For GeSnTe2 (single layer), which biaxial strain in its plane gives a band gap of 0.994 eV? A result within 0.020 eV counts. We find out with PBEsol in GPAW. Keep the available settings in mind. They are 0, +1, +2 and +4 %, and nothing in between.

We start at 0 %. The result is 0.657 eV. Since the first setting was at the end of the list and gave a value that is too low, the remaining settings all lie on one side. We take +2 %. The result is 0.858 eV.

A straight line through the last two runs reaches the target at about +3.4 %. The nearest available setting is +4 %. It gives 0.989 eV. The search ends here, after three runs, since this result meets the target within the tolerance.

Below is a list of every run just described, kept in the order they were carried out.

```
strain (%)	band gap (eV)
0	0.657
2	0.858
4	0.989
```